Using PBEsol in GPAW 26.7.0, runs at several settings of pressure are made until the mean nearest-neighbour distance of Al3Cu2Rh (Fmm2) lies within 0.004 Å of 2.456 Å. Runs can be done only at 0, 2.5, 5 and 10 GPa.

A first calculation at 0 GPa yields 2.473 Å. So far the result is too high, and pressure usually brings the atoms closer together. This points to 2.5 GPa as the next setting. It gives 2.457 Å. Here the result meets the target of 2.456 Å within the tolerance, and the search is finished.